Sought: the share of Cu replaced by Ag that gives CuScO2 (R-3m) a mean nearest-neighbour distance of 1.98 Å ± 0.01 Å. Method: HSE06. Program: VASP 6.6.1. Calculations are available only at 0, 25, 50, 75 and 100 %.

Run 1: 0 %, result 1.91 Å. Run 1 was placed at a boundary setting and returned a value below the target. All remaining candidates lie on one side of it. The next run, at 25 %, returned 1.94 Å. By a linear estimate from the two latest runs, the target lies at about 58 %. The run is made at 50 %, the nearest possible setting, and gives 1.99 Å. This satisfies the tolerance for the target value 1.98 Å, and the search ends after three runs.

Runs are tabulated below in the sequence in which they were performed.

```
share replaced (%)  mean nearest-neighbour distance (Å)
0                                                  1.91
25                                                 1.94
50                                                 1.99
```